Among 11 crystals that contain chlorine, one with a formation energy of -0.85 eV/atom, within 0.03 eV/atom, is sought. Calculations use PBEsol in GPAW, one candidate per run. Known volumes per atom of the candidates, from earlier calculations, are as follows.

| candidate | structure | volume per atom (Å³) |
|---|---|---|
| CuCl | P4/nmm | 19.2 |
| Cs2GeSnCl6 | P4/mmm | 31.1 |
| CsGaCl3 | cubic perovskite | 26.5 |
| Na2PdBr3Cl | Amm2 | 26.4 |
| CsSrCl3 | Cm | 35.4 |
| CdCl2 | Pnnm | 24.2 |
| Na2Cu3AgCl6 | P31m | 22.4 |
| Tl4Br3Cl | Pm-3m | 34.4 |
| LiAgCl2 | R-3m | 18.5 |
| Ba2NiI2Cl4 | I4/mmm | 34.2 |
| K2TeBr3Cl3 | R3m | 30.8 |

The choice of candidate follows a trend seen in earlier results for crystals that contain chlorine. There, a larger volume per atom mostly comes with a lower formation energy.

1. CsGaCl3 is calculated first. Its formation energy is -1.47 eV/atom.
2. To raise the value, a crystal with a smaller volume per atom is taken: CuCl, at 19.2 Å³. Its result is -0.39 eV/atom.
3. By a linear estimate from the last two results, the target lies at a volume per atom near 22.3 Å³. Na2Cu3AgCl6, at 22.4 Å³, is the closest remaining candidate and gives -0.84 eV/atom.

The target of -0.85 eV/atom is met by this crystal, and the search stops here.